### Search over thickness of a film with (10-10) faces for a chosen density of states near the Fermi level of HfNbAlC (P-3m1)

Target for HfNbAlC (P-3m1): a density of states near the Fermi level of 0.722 states/eV per atom, within 0.009 states/eV per atom. I vary the thickness of a film with (10-10) faces and calculate each setting with PBE in VASP. The settings available to me are 5.5, 8.3, 11.1 and 13.9 Å, and no others.

At 8.3 Å the first run gives 0.622 states/eV per atom. The value is below the target, but one point is not enough to know which way to go. At 11.1 Å I get 0.588 states/eV per atom.

The value moved away from the target, so I switch to the other side, 5.5 Å, and get 0.719 states/eV per atom. That is inside the tolerance, and I need no further runs.